## Si7Ge2Sn7 (P3m1): adjusting the pressure to obtain a set mean nearest-neighbour distance

I wanted to know at which pressure the mean nearest-neighbour distance of Si7Ge2Sn7 (P3m1) would come to 2.519 Å, within 0.002 Å. This was worked out with PET-MAD-S 1.6 calculations in UPET 0.3.1. We were able to run the calculations at 0, 1, 2, 3 and 4 GPa and at no other settings.

The first run, at 3 GPa, gave 2.497 Å. At this point the value was too low. From physics, pressure usually brings the atoms closer together. Following this, 2 GPa was run next and gave 2.508 Å. A straight line through the last two runs reached the target at about 1.0 GPa. The nearest available setting was 1 GPa, which gave 2.520 Å. The result was within the tolerance, and the search ended here after three runs.